For Si3Ge3N8 (Imm2), we look for the biaxial strain in the (001) plane that gives a minimum direct gap of 1.888 eV within 0.020 eV. The minimum direct gap is calculated with PBE+D3, using SIESTA 5.4.2. All structures had first been relaxed with LDA. The properties were then calculated with another method. For this question, the set of allowed settings is fixed: -1.5, 0, +1.5 and +3 %.

Run 1 is at 0 % and gives 2.218 eV.

The value is above the target. With only one run we cannot tell which way to move, so we try -1.5 %. The result is 2.257 eV.

That step was in the wrong direction. A run at +3 %, on the other side, gives 1.898 eV.

No further runs are needed, because this value is within the tolerance. In total, the search took three runs.